The question is which of 16 crystals of two elements has a maximum zone-centre phonon frequency without LO shift of 194 cm⁻¹, within 10 cm⁻¹. We calculate the maximum zone-centre phonon frequency without LO shift with PBEsol in SIESTA, one candidate at a time.

The following table lists the mean atomic mass of each candidate, known before the search.

| candidate | structure | mean atomic mass (u) |
|---|---|---|
| ScGa3 | Cu3Au type | 64 |
| SiGe | R-3m | 50 |
| BaSi | Cmcm | 83 |
| Ag3Au | Cu3Au type | 130 |
| TiAu2 | I4/mmm | 147 |
| TlCl | rock salt | 120 |
| AlRh | CsCl type | 65 |
| AuPd2 | CdI2 type | 137 |
| AlMo | Cmmm | 61 |
| MgCd | CsCl type | 68 |
| CuS | P4_2/mmc | 48 |
| Mg2Bi | P6/mmm | 86 |
| TaRh3 | Cu3Au type | 122 |
| LuH2 | fluorite | 59 |
| LiGa | Fd-3m | 38 |
| FeF2 | rutile | 31 |

We let earlier results guide the search. For crystals of two elements, those with a higher mean atomic mass have mostly shown a lower maximum zone-centre phonon frequency without LO shift.

1. For the first candidate, FeF2, the result is 477 cm⁻¹.
2. The result is above the target, which points to a crystal with a higher mean atomic mass. Next is AlRh (65 u), giving 290 cm⁻¹.
3. A linear estimate from the two most recent results gives a mean atomic mass of about 82 u. The nearest remaining crystal is BaSi, with 83 u, and it gives 344 cm⁻¹.
4. The result for BaSi moved away from the target, against the rule of thumb, so the mean atomic mass is not all that counts. Since the value is too high, we picked TaRh3, which has a higher mean atomic mass of 122 u. The result is 235 cm⁻¹.
5. From a linear estimate through the last two points, the target corresponds to a mean atomic mass near 137 u. The closest candidate left is AuPd2, at 137 u, which yields 201 cm⁻¹.

The result lies close enough to 194 cm⁻¹, which makes this crystal the one we wanted. The search ended after five runs.